The question here is at which share of Pd replaced by Cu the lattice parameter a of Pd (fcc) reaches 3.8583 Å, within 0.0020 Å. Calculations with PBEsol in VASP 6.6.1 answer it. Keep in mind that we can only run the calculations at 0, 3.7, 6.25 and 12.5 %, so the answer has to be one of those settings.

I started at 3.7 %, which gives 3.8636 Å.

This is above the target. With only one point it is not clear in which direction to move, so I tried 0 % next, which gives 3.8731 Å.

The last two points, joined by a straight line, hit the target at about 5.8 %. The nearest setting to that is 6.25 %, which comes out at 3.8591 Å.

That is close enough to 3.8583 Å, so no further runs were needed.